This search covers 10 point defects in crystals that contain tungsten. The target is a change in volume per atom of 2.5 %, within 0.1 %, and each candidate gets its own PBE+D3(BJ) run in VASP. The table lists the distance to the site's neighbours of each candidate from earlier calculations.

```
candidate	crystal structure	defect	mean distance to neighbours (Å)
W4Se3S5	Cm	25% Sb	2.6787
ZrWS4	P-6m2	V-doped, cell of 24 atoms	2.3747
WMoSe2S2	P3m1	Bi-doped, cell of 36 atoms	2.8856
WMo3Se7S	P3m1	I-doped, cell of 36 atoms	2.7663
W3MoSe4S4	P3m1	As-doped, cell of 36 atoms	2.5382
W2Mo2TeS7	P3m1	Sb-doped, cell of 36 atoms	2.6025
W3MoTe2Se6	P3m1	As-doped, cell of 36 atoms	2.5362
W3MoSe7S	P3m1	Br-doped, cell of 48 atoms	2.6166
NbW2MoSe8	P3m1	P-doped, cell of 36 atoms	2.4196
W2Se3S	P3m1	As-doped, cell of 24 atoms	2.5340
```

We use a trend from earlier results for point defects in crystals that contain tungsten: where the distance to the site's neighbours is larger, the change in volume per atom is mostly larger.

1. The first candidate is As-doped W3MoTe2Se6. Its change in volume per atom comes out as -0.4 %.
2. This is too low, so we pick a crystal with a larger distance to the site's neighbours: W4Se3S5 with 25% Sb, at 2.6787 Å. It gives 6.8 %.
3. A line through the last two points suggests a distance to the site's neighbours of roughly 2.5936 Å. Among those left, Sb-doped W2Mo2TeS7 is closest at 2.6025 Å and gives 2.5 %.

This crystal fits, and the search is done after three runs.